Pressure as a means of setting the change in volume per atom of AgPN2 (I-42d)

The aim here is to find the pressure for which AgPN2 (I-42d) has a change in volume per atom of -6.24 %, within 0.20 %, using LDA calculations in CP2K. Runs are limited to 4, 8, 12 and 16 GPa, and no intermediate settings are available.

A first calculation is made at 12 GPa and gives -4.87 %. Because this is above the target and one run cannot show the trend, a second run at 16 GPa is needed. It yields -6.24 %. The target value is thus reached within the tolerance, and the search ends at this point.